Finding a wanted minimum direct gap among crystals of three elements

The search covers 17 crystals of three elements. The goal is a minimum direct gap of 2.482 eV within 0.090 eV, calculated for each candidate in turn with LDA in Elk. The structures come from an earlier relaxation with r2SCAN, not with the method used here. You start from the known mean atomic masses of the candidates, listed below.

| candidate | mean atomic mass (u) |
|---|---|
| LuGaO3 (R3m) | 59 |
| TaInPt (half-Heusler) | 164 |
| Ge3Te2Se (I4/mmm) | 92 |
| CsK2Sb (Heusler) | 83 |
| TaGaPt (half-Heusler) | 149 |
| Na4HgP2 (R-3m) | 51 |
| LuNbO4 (P-4m2) | 55 |
| AlCuO2 (P6_3/mmc) | 31 |
| CdPbSe2 (P-4m2) | 119 |
| Hf3SiO8 (Immm) | 58 |
| GaInP2 (P-4m2) | 62 |
| CaHF (P4/nmm) | 20 |
| TiSn3S8 (R-3m) | 55 |
| Pb3Te2Se (I4/mmm) | 159 |
| HfZnN2 (R-3m) | 68 |
| KTaS3 (R3m) | 63 |
| CdCN2 (R-3m) | 38 |

Earlier results for crystals of three elements show that a higher mean atomic mass mostly goes with a smaller minimum direct gap. We use this to choose the next candidate.

The first candidate is CdPbSe2, and its minimum direct gap comes out as 0.978 eV. Since the value falls short of the target, CdCN2 comes next, with a lower mean atomic mass of 38 u. It gives 2.302 eV. The last two points suggest, on a straight line, a mean atomic mass of roughly 27 u. Among the remaining crystals AlCuO2 is closest, at 31 u. Its result is 2.535 eV. The value is close enough to 2.482 eV, so this crystal is the answer.